Calculations with PBEsol in GPAW were used to determine at which biaxial strain in the (001) plane the strain normal to the plane of Ti3MoSi3Ge (Pmm2) comes to 1.12 %, within 0.30 %. Runs are available at -2.4, -1.2, +1.2 and +2.4 % and at no other settings, which means the setting in question can only be one of these.

The search begins at +1.2 %, where the result is -1.18 %.

It is known that a crystal that is stretched in a plane usually gets thinner across it. With the current value too low, this pointed the search toward -1.2 %, and the run there gave 1.32 %.

That is close enough to 1.12 % to fall within the tolerance, and no further runs were needed.

An interpolation between the runs places the exact value of 1.12 % at roughly -1.01 %.